Debye temperature across crystals that contain silver: locating a match

Here 15 crystals that contain silver are searched for a Debye temperature of 308.77 K, within 6.00 K. PET-OMAD-S runs in UPET 0.3.1 take them one after another. Known from earlier calculations, the volume per atom values of the candidates are as follows.

```
candidate,structure,volume per atom (Å³)
CuAgHgPbS4,I-4,23.079
AlAg8,I4/mmm,16.430
NaAgS,Cmcm,20.559
YSc3Ag4,Im-3m,20.261
RbAg3Br4,Pm-3m,26.700
NaAg2,cubic Laves,20.157
InAg3Au3Sn,P3m1,18.055
Ag3AuSn4,P2/m,22.492
NbAg3TeS3,R3m,27.080
AlCuAgPt,P4/mmm,14.247
AgPtRh3,R3m,14.355
Ag3Pd,Cu3Au type,16.030
SrAg2Ge2,I4/mmm,20.822
Rb3AgBr4,Pm-3m,35.347
Ag7Au2Sn3,Amm2,18.766
```

Among crystals that contain silver, those with a larger volume per atom mostly have a lower Debye temperature, according to earlier results. The choice follows that. The first candidate is YSc3Ag4. Its Debye temperature comes out as 257.98 K. To bring the value up, the next candidate has a smaller volume per atom: Ag3Pd (16.030 Å³). It returns 255.48 K. Volume per atom pointed one way, but the result for Ag3Pd went the other. The rule of thumb has limits. To bring the value up, the next candidate has a smaller volume per atom: AlCuAgPt (14.247 Å³). It returns 305.33 K. That matches 308.77 K within the tolerance, so this is the crystal.